# Which thickness of a film with (110) faces gives NaLiCl2 (P4/mmm) the electron affinity we want?

At which thickness of a film with (110) faces does the electron affinity of NaLiCl2 (P4/mmm) reach 1.320 eV, to within 0.010 eV? Calculations with PBE in CP2K can answer that. Structural relaxation was done beforehand, with PBEsol. The search is confined to 5.4, 8.1, 10.7 and 13.4 Å, as these are the only settings at which runs can be made.

A first calculation is made at 8.1 Å. It returns 1.373 eV. With the value too high and no direction yet known, the next calculation goes to 13.4 Å. It returns 1.315 eV. With that, the target of 1.320 eV is met within the tolerance after two runs.